The question was at which pressure the shear modulus of ZnO (wurtzite) would come to 32.06 GPa, with a tolerance of 0.60 GPa. Calculations with PBEsol in Quantum ESPRESSO 7.5 were used to answer it. Calculations were possible only at 0, 4, 8 and 12 GPa, so the search was restricted to these settings.

Starting at 0 GPa, the calculation returned 39.45 GPa. The opening run sat at one end of the range of settings, and its result was too high. That left settings on one side only, and the run at 8 GPa that followed gave 32.29 GPa. This met the requirement, and no further runs were made.